Using SIESTA at the AM05 level, we search for the biaxial strain in the (0001) plane that brings the in-plane stress of SiGe5C2 (R3m) to -3.60 GPa within 0.40 GPa. Within this study, simulations are restricted to -2, -1, +1 and +2 %.

We start at +2 % and obtain 3.58 GPa.

Physical reasoning sets the next step: more stretching needs more tensile stress. As the value is too high, the search continues at -1 % and obtains -1.74 GPa.

The linear estimate from the last two runs is about -2.0 %. At -2 %, nearest to it, the result is -3.71 GPa.

Since this matches the target of -3.60 GPa within the tolerance, no further runs are needed.